Calculations with GPAW, using LDA, are performed candidate by candidate in order to find which of 11 films with (110) faces has an electron affinity of 2.1 eV, within 0.1 eV. The geometries used here are those obtained from an earlier relaxation with r2SCAN. From earlier work, the band gap is available for each of the candidates, and is collected in the following table.

```json
[
  {"candidate": "RbBr(110)", "crystal structure": "rock salt", "film": "7.4 Å", "band gap (eV)": 3.357},
  {"candidate": "SnC(110)", "crystal structure": "zinc blende", "film": "5.4 Å, H-capped", "band gap (eV)": 2.227},
  {"candidate": "Pb2TeSe(110)", "crystal structure": "P4mm", "film": "9.5 Å", "band gap (eV)": 0.556},
  {"candidate": "Cs2PtH3F3(110)", "crystal structure": "Fmm2", "film": "12.4 Å", "band gap (eV)": 2.258},
  {"candidate": "ZnO(110)", "crystal structure": "zinc blende", "film": "8.0 Å", "band gap (eV)": 1.200},
  {"candidate": "MgSe(110)", "crystal structure": "zinc blende", "film": "16.8 Å", "band gap (eV)": 2.544},
  {"candidate": "SnPbTe2(110)", "crystal structure": "P4/mmm", "film": "9.6 Å", "band gap (eV)": 0.337},
  {"candidate": "HgSe(110)", "crystal structure": "zinc blende", "film": "10.9 Å", "band gap (eV)": 0.262},
  {"candidate": "TiCoBi(110)", "crystal structure": "half-Heusler", "film": "10.5 Å", "band gap (eV)": 0.207},
  {"candidate": "SiO2(110)", "crystal structure": "rutile", "film": "5.9 Å", "band gap (eV)": 4.226},
  {"candidate": "ZnS(110)", "crystal structure": "zinc blende", "film": "5.7 Å", "band gap (eV)": 2.305}
]
```

Among films with (110) faces, a larger band gap has generally gone together with a smaller electron affinity in earlier results. The search makes use of this.

For SnC(110), the first crystal calculated, the electron affinity is 2.6 eV.

To lower the result, a candidate with a larger band gap is needed, and RbBr(110) (3.357 eV) is calculated next, giving 2.1 eV.

This is the crystal that was looked for, and no further candidates need be examined.